## Mean nearest-neighbour distance of GeSn3 (P-4m2) tuned by biaxial strain in the (001) plane

Calculations with PET-OMAD-S in UPET were used to find the biaxial strain in the (001) plane that brought the mean nearest-neighbour distance of GeSn3 (P-4m2) to 2.6999 Å, within 0.0010 Å. Settings available for the runs: -2.4, -1.6, -0.8 and 0 %. Nothing in between could be run.

A first calculation at 0 % gave 2.7102 Å. Since the value was too high and stretching a crystal usually moves its atoms apart, the setting was moved to -1.6 %. That run gave 2.6962 Å. Target bracketed by -1.6 % and 0 %. Next run at -0.8 %, in between: 2.7029 Å. Between the neighbouring settings -1.6 % and -0.8 % the result crossed the target, 2.6999 Å, but neither run landed within the tolerance. Best result: -0.8 %, giving 2.7029 Å. A straight-line estimate placed the target near -1.16 %.

All runs described above are listed below in the order they were made.

\begin{tabular}{lr}
\hline
strain (\%) & mean nearest-neighbour distance (Å) \\
\hline
0 & 2.7102 \\
-1.6 & 2.6962 \\
-0.8 & 2.7029 \\
\hline
\end{tabular}